**Search over share of Co replaced by Zn for the wanted distance to the site's neighbours of CoCuSn2 (P-3m1)**

The question for CoCuSn2 (P-3m1) is at which share of Co replaced by Zn its distance to the site's neighbours reaches 2.7150 Å, within 0.0009 Å. We are answering it with MACE-MPA-0 calculations in MACE. We can carry out the calculations at 0, 11.11, 16.67 and 25 %, and at no other settings.

First up is the run at 16.67 %, which gives 2.7130 Å. That is too low, and one run doesn't tell us which way to go, so we tried 11.11 % next. It gives 2.7114 Å. Following a straight line through the last two runs, the target should be near 23.6 %. At 25 %, the nearest setting available, we get 2.7152 Å. This meets the target of 2.7150 Å within the tolerance, and the search is finished.